At which biaxial strain in its plane does the minimum direct gap of SnPbO2 (single layer) reach 2.426 eV, within 0.020 eV? This is answered here by calculations with PBE in CP2K 2026.2. For this question, results exist at 0, +1, +2 and +4 % only.

The first run, at +2 %, gives 2.319 eV.

The value falls short of the target, but from one run the direction cannot be known. A second run at +4 % gives 2.144 eV.

Drawing a straight line through the last two points gives about +0.8 % for the target. The nearest setting we can use is +1 %. It gives 2.428 eV.

This is close enough to 2.426 eV to stop, after three runs in total.